# Protocol: selecting one of the crystals of space group Pmm2 that contain arsenic by its band gap

I want to find, among 10 crystals of space group Pmm2 that contain arsenic, one with a band gap of 0.95 eV, within 0.04 eV. I compute the candidates one after another with HSE06@PBE in GPAW 26.7.0. All structures used here had first been relaxed with r2SCAN. Known beforehand is the mean atomic mass of each candidate, as listed here:

```
candidate    mean atomic mass (u)
Al3In3Sb5As                  92.4
In3AsP2                      80.2
Al4As3P                      45.5
AlGa3Sb2As2                  78.7
B4SbAsP2                     37.7
AlGa5As4P2                   61.4
Al3InAs2P2                   50.9
AlInSbAs                     84.6
Al5GaAs6                     54.5
GaInAsP                      72.6
```

Among crystals of space group Pmm2 that contain arsenic, a higher mean atomic mass has mostly gone with a smaller band gap in earlier results. I let this guide my choice.

1. I start with Al4As3P. Its band gap comes out as 1.97 eV.
2. With the result above the target, I go to a higher mean atomic mass and calculate In3AsP2 (80.2 u). It gives 0.86 eV.
3. The linear estimate points to a mean atomic mass of about 77.4 u. I take AlGa3Sb2As2, whose mean atomic mass of 78.7 u is nearest among the remaining ones, and get 0.85 eV.
4. The result for AlGa3Sb2As2 went against the expected direction, so the mean atomic mass is not all that matters. I carry on with the search. With the result below the target, I go to a lower mean atomic mass and calculate GaInAsP (72.6 u). It gives 0.98 eV.

With this crystal the target is met, and I end the search after four runs.